Question: which of these 14 crystals that contain antimony reaches a shear modulus of 42 GPa, within 1 GPa? I answer it by calculating candidates one by one with PET-MAD-S 1.6 in UPET 0.3.1.

For each candidate I already know the mean nearest-neighbour distance from earlier calculations:

\begin{tabular}{lrr}
\hline
candidate & structure & mean nearest-neighbour distance (Å) \\
\hline
Sb4As2PNF2 & Cm & 2.197 \\
Sn2SbI & P4/mmm & 3.184 \\
AlIn4SbAsP3 & Pm & 2.556 \\
ScIrSb & P-62m & 2.743 \\
In5SbAsP3 & R3m & 2.594 \\
InBSb2 & P3m1 & 2.428 \\
AlGa5Sb6 & Cm & 2.659 \\
InBSbP & P3m1 & 2.193 \\
In6SbAs3P2 & P3m1 & 2.616 \\
InPd2Sb & P-6m2 & 2.739 \\
InAlSb2 & P-4m2 & 2.721 \\
Cs2K2Ag2BiSb & Pm & 3.246 \\
AlIn2SbAs2 & I-4m2 & 2.601 \\
GaInSb2 & F-43m & 2.715 \\
\hline
\end{tabular}

Earlier results for crystals that contain antimony show that those with a larger mean nearest-neighbour distance mostly have a lower shear modulus. I use this to choose the next candidate.

First I calculate AlGa5Sb6: 28 GPa.

To bring the value up I need a smaller mean nearest-neighbour distance, so I calculate Sb4As2PNF2 (2.197 Å) and find 13 GPa.

The value for Sb4As2PNF2 moved the wrong way. The mean nearest-neighbour distance is clearly not the only thing that counts, and I continue. Since that falls short, I pick InBSbP, with the smaller mean nearest-neighbour distance of 2.193 Å. Its result is 42 GPa.

With 42 GPa, InBSbP is close enough to 42 GPa. The search took three runs.